# Searching crystals that contain gallium for a target effective electron mass

The question is which of the 10 crystals that contain gallium reaches an effective electron mass of 0.31 mₑ within 0.01 mₑ. Each candidate gets its own calculation with GLLB-SC in GPAW 26.7.0. The geometries come from an earlier relaxation with PBEsol.

Earlier calculations provide the minimum direct gap of every candidate. The table shows them.

```
candidate  structure  minimum direct gap (eV)
Al2GaN3         P3m1                    4.814
AlGaO3          P2_1                    6.658
Al2GaInO6         R3                    5.483
GaCuI4           I-4                    3.191
Ga2O3         P3_121                    4.154
LiGaO2        Pna2_1                    6.059
Al2GaSb3       I-4m2                    1.294
GaIn3N4         C2/m                    1.506
GaAgSe2        I-42d                    1.042
AlGaIn2O6         R3                    4.308
```

The candidates are crystals that contain gallium. In earlier results for such crystals, a larger minimum direct gap mostly went with a larger effective electron mass. This rule guides the search.

The search starts with AlGaO3, whose effective electron mass is 0.47 mₑ.

The result lies above the target. Next is Al2GaN3, with a smaller minimum direct gap of 4.814 eV. It gives 0.27 mₑ.

Joining the last two results with a straight line gives a target minimum direct gap of about 5.183 eV. Next is Al2GaInO6, the closest left at 5.483 eV. It gives 0.36 mₑ.

Nothing was found in three runs. By the search rule and the results so far, the minimum direct gap of the wanted crystal lies between 4.814 eV and 5.483 eV. No candidate left to try falls there. The closest was Al2GaN3's, 0.27 mₑ.